This part looks for a crystal among 13 crystals that contain selenium whose band gap is 1.569 eV, with a tolerance of 0.100 eV. Candidates are calculated one after the other with rMGGAC, using VASP 6.6.1. The crystal structures used here had been relaxed beforehand with a different method, r2SCAN.

Each candidate's mean atomic mass is known in advance and appears in the table below.

```
candidate      structure  mean atomic mass (u)
ZnSe           NiAs type                    72
NiWSe4              P2/c                    93
Al2CuPSe2          I-4m2                    51
Li2YSbTe2Se2        P2/m                    80
Be4Se3O            P-43m                    36
ZnAu2GeTe2Se2         P1                   118
Li2YSbTeSe3           Pm                    74
Mg4TeSe3           Pm-3m                    58
Mg3ZnSe4           P-43m                    57
Y2CuPSe2           I-4m2                    72
Zn4TeSe3           Pm-3m                    78
Li2YSbTe3Se           Pm                    86
Ca4TeSe3           Pm-3m                    66
```

Earlier results for crystals that contain selenium show that those with a higher mean atomic mass mostly have a lower value of the band gap. This was used to guide the choice of candidates.

The first candidate is Li2YSbTe2Se2, and its band gap comes out as 1.227 eV.

Since the result is below the target, a crystal with a lower mean atomic mass is chosen next. This is Li2YSbTeSe3, whose mean atomic mass is 74 u, and it gives 1.585 eV.

After two runs, Li2YSbTeSe3 is found to meet the target, with 1.585 eV.